Among 13 crystals that contain arsenic, one with a volume per atom of 25.647 Å³ ± 0.400 Å³ is to be found. r2SCAN+D3(BJ) calculations in VASP are made for one candidate at a time. The mean atomic mass is already known for each candidate and is listed below.

```json
[
  {"candidate": "BiAs3Te5Se", "structure": "Cm", "mean atomic mass (u)": 115.07},
  {"candidate": "NbAlAs2Cl2", "structure": "P2/m", "mean atomic mass (u)": 56.77},
  {"candidate": "AsS", "structure": "zinc blende", "mean atomic mass (u)": 53.49},
  {"candidate": "NbAlAs2I2", "structure": "P2/m", "mean atomic mass (u)": 87.26},
  {"candidate": "AsCl3", "structure": "P2_12_12_1", "mean atomic mass (u)": 45.32},
  {"candidate": "NbAlAs2Br2", "structure": "P2/m", "mean atomic mass (u)": 71.59},
  {"candidate": "GaIn2AsP2", "structure": "P3m1", "mean atomic mass (u)": 72.71},
  {"candidate": "Al2AsP", "structure": "P-4m2", "mean atomic mass (u)": 39.96},
  {"candidate": "SbAsS2I2", "structure": "P2_1/m", "mean atomic mass (u)": 85.77},
  {"candidate": "HgSbAs", "structure": "C2/m", "mean atomic mass (u)": 132.42},
  {"candidate": "In3Sb2As", "structure": "I-4m2", "mean atomic mass (u)": 110.48},
  {"candidate": "AlGaSbAs", "structure": "P3m1", "mean atomic mass (u)": 73.35},
  {"candidate": "AuAsF4", "structure": "Cmmm", "mean atomic mass (u)": 57.98}
]
```

Earlier results for crystals that contain arsenic show that those with a higher mean atomic mass mostly have a larger volume per atom. This was used to guide the choice of candidates. First, SbAsS2I2 is tried, giving 28.908 Å³. The value lies above the target, and a candidate with a lower mean atomic mass is taken: AuAsF4 (57.98 u), which gives 16.021 Å³. Fitting a straight line to the last two results gives a mean atomic mass of about 78.74 u. So AlGaSbAs is next, at 73.35 u. Its result is 25.456 Å³. This crystal is therefore the one that was sought, and the search ends after three runs.